Among 12 films that contain tantalum, one is to be found whose surface energy equals 1.48 J/m² within a tolerance of 0.06 J/m². The candidates are calculated one after another, with PBE in VASP.

The table below lists the mean nearest-neighbour distance of the candidates, taken from earlier calculations.

| candidate | crystal structure | film | mean nearest-neighbour distance (Å) |
|---|---|---|---|
| TaNbTeC(100) | Imm2 | 8.0 Å | 2.3126 |
| Ta2NbC3(001) | I4/mmm | 20.2 Å | 2.1969 |
| MgTaNbO6(100) | P4_2nm | 7.2 Å | 1.9186 |
| TiTaO4(010) | Cmmm | 10.2 Å | 1.9678 |
| TaMnSi4(100) | C2/m | 7.8 Å | 2.4594 |
| Ta2N(10-10) | CdI2 type | 10.8 Å | 2.1352 |
| NaTaO3(100) | Cmcm | 10.8 Å | 1.9785 |
| TaNbN2(010) | Pmc2_1 | 5.7 Å | 2.0046 |
| TaMoN2(10-10) | P-3m1 | 5.0 Å | 2.1233 |
| TaAl3(100) | I4/mmm | 7.7 Å | 2.7128 |
| TaWCO(11-20) | P3m1 | 4.5 Å | 1.9667 |
| LuTaO4(001) | P2/c | 10.5 Å | 1.9517 |

For films that contain tantalum, earlier results indicate that the surface energy is mostly higher where the mean nearest-neighbour distance is larger. This trend is used in choosing the next candidate.

The first candidate is NaTaO3(100), and its surface energy is found to be 0.29 J/m².

Since the result falls short of the target, the next candidate should have a larger mean nearest-neighbour distance. TaNbTeC(100) is chosen (2.3126 Å), and 0.95 J/m² is obtained.

The value lies below the target. A candidate with a larger mean nearest-neighbour distance is therefore needed, and TaMnSi4(100), with 2.4594 Å, is calculated, giving 1.49 J/m².

This crystal meets the target within the tolerance, and no further candidates are examined after three runs.